### Screening of crystals of space group P-6m2 for a prescribed mean nearest-neighbour distance

Sought is the crystal among 12 crystals of space group P-6m2 with a mean nearest-neighbour distance of 2.81 Å, within 0.04 Å. The mean nearest-neighbour distance is calculated one candidate at a time with PBE+D3 in CP2K 2026.2. The following table gives the mean atomic mass of each candidate, known in advance.

| candidate | mean atomic mass (u) |
|---|---|
| GaAuTeSe | 118.32 |
| AlBN2 | 16.45 |
| Al2AgSn2Sb | 86.84 |
| GaInS2 | 62.17 |
| GaTe | 98.66 |
| AlBAsN | 31.68 |
| AlGaIn2Se6 | 80.02 |
| Ba2Ag2AsP | 99.38 |
| Ga2SeS | 62.62 |
| La2CuAgSi2 | 84.23 |
| CdHgBiF | 135.24 |
| ZnSiN2 | 30.37 |

The choice is guided by a trend seen in earlier results for crystals of space group P-6m2: the mean atomic mass and the mean nearest-neighbour distance mostly rise together.

1. GaAuTeSe is calculated first, giving 2.53 Å.
2. Too low. A higher mean atomic mass is chosen next, that of CdHgBiF (135.24 u), which yields 2.79 Å.

This matches 2.81 Å within the tolerance, so the search is concluded with this crystal.